At which strain along [001] under uniaxial stress does the Fermi velocity of ZrCu (Cmcm) come to 2.29 ×10⁵ m/s, within 0.01 ×10⁵ m/s? This was determined from PBEsol calculations performed in GPAW. Runs are available at 0, +1, +2 and +3 % and at no other settings.

At 0 %, the initial run gave a value of 2.44 ×10⁵ m/s. An extreme setting was used for the first run, and its value exceeded the target. The remaining candidates therefore all lay to one side of it. Moving to +2 % gave 2.35 ×10⁵ m/s. A straight line through the last two points reaches the target at about +3.3 %. The nearest available setting is +3 %, which gave 2.29 ×10⁵ m/s. With this value inside the tolerance, the search was concluded.

The runs set out above are listed again below, in the order in which they were completed.

| strain (%) | mean Fermi velocity (×10⁵ m/s) |
|---|---|
| 0 | 2.44 |
| 2 | 2.35 |
| 3 | 2.29 |